### Picking a crystal by its substitution energy from bismuth-doped crystals

Among 12 bismuth-doped crystals, we want one whose substitution energy comes to 2.54 eV, within 0.10 eV. The calculations use r2SCAN in the unnamed plane-wave code, one candidate at a time.

Each candidate's change in volume per atom is known from earlier calculations, as shown in this table:

```
candidate  crystal structure                      defect  change in volume (%)
CdSiP2                 I-42d  Bi-doped, cell of 40 atoms                 1.315
MgSe                wurtzite  Bi-doped, cell of 48 atoms                 1.877
TaMoCN                  P3m1  Bi-doped, cell of 32 atoms                 2.390
SrSnB2O6                 R-3  Bi-doped, cell of 40 atoms                 2.617
Y4Te4SeS                Imm2  Bi-doped, cell of 30 atoms                 0.470
NiSi                   P2_13  Bi-doped, cell of 32 atoms                 7.509
PtN2                    Pa-3  Bi-doped, cell of 24 atoms                 5.784
BaZnPdSb2             P4/nmm  Bi-doped, cell of 30 atoms                 0.630
Zn3Ag3Sn2               Pmm2  Bi-doped, cell of 32 atoms                 1.829
LaNiAuSn2               Cmme  Bi-doped, cell of 30 atoms                 0.863
ZnTe                wurtzite  Bi-doped, cell of 36 atoms                 2.984
V                        bcc  Bi-doped, cell of 32 atoms                 2.444
```

To choose well, we use what earlier results show for bismuth-doped crystals, namely that a larger change in volume per atom mostly comes with a higher substitution energy.

The first candidate is Bi-doped SrSnB2O6, which gives 3.19 eV. To bring the value down, we go to a crystal with a smaller change in volume per atom: Bi-doped MgSe, at 1.877 %. This gives 3.98 eV. Here the rule of thumb fails, since Bi-doped MgSe gives a value further from the target. The change in volume per atom is not all that matters, so we keep searching. We are above the target, which points to a smaller change in volume per atom. The next candidate is Bi-doped Y4Te4SeS, with a change in volume per atom of 0.470 %, and it gives 2.34 eV. With a straight line through the last two results, the target should be at a change in volume per atom of about 0.642 %. Nearest to that among the rest is Bi-doped BaZnPdSb2, at 0.630 %, which gives 0.35 eV. Bi-doped BaZnPdSb2 moved us away from the target, which the rule of thumb did not predict. This shows that the change in volume per atom is only part of the story. We continue the search. To bring the value up, we go to a crystal with a larger change in volume per atom: Bi-doped CdSiP2, at 1.315 %. This gives 2.55 eV. So the answer is Bi-doped CdSiP2, with a value of 2.55 eV. That took five runs in all.